Which of 11 crystals of space group R3 has a longitudinal speed of sound of 9.129 km/s, within 0.100 km/s? We calculate the longitudinal speed of sound with PBEsol in the unnamed code, one candidate at a time. For each candidate, the mean nearest-neighbour distance is already known from earlier calculations. The values are collected in the following table.

```
candidate      mean nearest-neighbour distance (Å)
Mg2TiSiO6                                     1.86
Sr2Al3Ge3PbH3                                 2.11
Li4TaNbVBiO12                                 1.91
Mg2HfTiO6                                     1.97
Zn4SiGe3O12                                   1.87
La4Y2O9                                       2.33
ZrTiZn2O6                                     1.95
Zn2GeSnO6                                     1.94
SrAl3Ge3Pb2H3                                 2.11
LiTa2AgO6                                     1.99
Ru4Te5Se3                                     2.56
```

When choosing among crystals of space group R3, it helps that a larger mean nearest-neighbour distance has mostly gone with a lower longitudinal speed of sound in earlier results for such crystals. We let this guide the search. First up is Ru4Te5Se3. Its longitudinal speed of sound is 5.366 km/s. That is too low, so next we take a crystal with a smaller mean nearest-neighbour distance: LiTa2AgO6, whose mean nearest-neighbour distance is 1.99 Å. It gives 5.195 km/s. LiTa2AgO6 did not behave as the rule of thumb suggested: its result moved away from the target. So the mean nearest-neighbour distance is not the whole story, and we keep searching. We are too low, which points to a crystal with a smaller mean nearest-neighbour distance. With 1.87 Å, Zn4SiGe3O12 fits, and it gives 7.676 km/s. The result is below the target. We therefore move to a smaller mean nearest-neighbour distance and try Mg2TiSiO6 (1.86 Å), which gives 9.085 km/s. This is the crystal that meets the target, found after four runs.